At which strain along [0001] under uniaxial stress does the volume per atom of MgHgO2 (R-3m) come to 13.523 Å³, within 0.010 Å³? Calculations with r2SCAN in VASP 6.6.1 are used to answer this. Calculations are available only at the following settings: -1.2, 0, +1.2 and +2.4 %.

The first run, at 0 %, gives 13.357 Å³. Because stretching a crystal usually gives it more volume, a value that is too low points the search towards +1.2 %, where the result is 13.436 Å³.

Drawing a straight line through the last two results gives about +2.5 % for the target. The run is made at +2.4 %, the nearest available setting, and yields 13.524 Å³. That is close enough to 13.523 Å³, and no further runs are made. In total three runs were needed.